My goal was a volume per atom of 16.367 Å³ for Ni3Sn2S2 (R-3m), within 0.010 Å³, by adjusting the strain along [0001] under uniaxial stress. I did the calculations in MACE at the MACE-MPA-0 level. Runs are possible only at -2.4, -1.2, 0, +1.2 and +2.4 %.

At +2.4 %, the first result was 16.575 Å³. The value so far was too high. Since stretching a crystal usually gives it more volume, I knew which side to go to, and the next run at 0 % gave 16.432 Å³.

From a linear estimate based on the last two results, the target should lie near -1.1 %. I ran the closest available setting, -1.2 %, and got 16.373 Å³. This is close enough to 16.367 Å³, and the search ended with that run.